Which strain along [110] under uniaxial stress gives the volume per atom we want for ScAg2 (I4/mmm)

The question for this entry: at which strain along [110] under uniaxial stress does the volume per atom of ScAg2 (I4/mmm) reach 19.21 Å³, within 0.01 Å³? We answer it with PBE calculations in the unnamed code. Calculations can be done at 0, +0.5, +1 and +1.5 %, and at no other setting.

We start at 0 % and get 19.02 Å³. The value so far is too low. Since stretching a crystal usually gives it more volume, the next setting to try is +0.5 %, which gives 19.08 Å³.

Drawing a straight line through the last two points puts the target near +1.58 %. So we go to +1.5 %, which gives 19.21 Å³. That is within the tolerance, so the search ends here.